I want the volume per atom of SiC (wurtzite) to come to 10.09 Å³, within 0.04 Å³, and I search for the pressure that achieves this with SCAN calculations in VASP 6.6.1. Keep in mind that the calculations cover just 0, 5, 10 and 20 GPa. Values in between were not computed.

At 0 GPa, the first result is 10.30 Å³.

The current result is too high. I use the fact that pressure lowers the volume per atom to choose the side, and run 10 GPa. The result is 9.89 Å³.

I fit a straight line to the last two runs and read off about 5.1 GPa. The run at 5 GPa, the nearest available setting, gives 10.08 Å³.

This is within the tolerance of the target, so I stop here after three runs.